This search concerns LaAgSO (P3m1) and its lattice parameter c. The target is 5.7674 Å, with a tolerance of 0.0020 Å. The setting to vary is the pressure, and the runs use PBEsol in the unnamed plane-wave code. We can run calculations at the following settings only: 0, 0.5, 1 and 1.5 GPa.

The first setting tried is 0 GPa. The calculation gives 5.7833 Å.

At this point the value is too high. The relevant fact is that pressure usually shortens the lattice parameters. This points to 1 GPa as the next setting. The run gives 5.7550 Å.

By a linear estimate, the target lies at about 0.56 GPa. We take the nearest available setting, 0.5 GPa. The result is 5.7687 Å.

That meets the target of 5.7674 Å. No further runs are needed.

The table below gives each run in turn. The sequence matches the order of the work.

```
pressure (GPa)	c (Å)
0	5.7833
1	5.7550
0.5	5.7687
```